Among 11 crystals of space group Cm, I looked for one with a density of 4.2 g/cm³ within 0.1 g/cm³, calculating the density with GFN1-xTB in tblite for one candidate at a time. The candidates and their known mean atomic masses are shown in the table below.

```
candidate,mean atomic mass (u)
Al3As2P,43.63
AlGa3AsP3,50.50
GaInAsP,72.61
AlGaInAs3,72.72
Si5Ge2Sn2C,53.51
Ge13Sn3,81.27
Al4In4P7N,49.88
Si6Ge5C,45.31
Si3Ge4Sn,61.69
B4P3N,18.77
GaIn3AsN3,66.39
```

Among crystals of space group Cm, a higher mean atomic mass has in earlier calculations mostly gone together with a higher density, and I relied on this to choose the next candidate.

1. I started the search with GaIn3AsN3, whose density came out as 6.1 g/cm³.
2. The value exceeds the target. I therefore chose a candidate with a lower mean atomic mass, namely Al3As2P (43.63 u), and obtained 3.4 g/cm³.
3. Drawing a straight line through the two most recent points, I expect the target at a mean atomic mass of roughly 50.37 u. I therefore calculated AlGa3AsP3, whose mean atomic mass of 50.50 u is the closest left, and obtained 3.7 g/cm³.
4. A linear estimate from the last two results places the target near a mean atomic mass of 61.95 u. The nearest remaining candidate is Si3Ge4Sn, with 61.69 u, which gave 4.2 g/cm³.

With this result inside the tolerance, I identified this crystal as the one sought.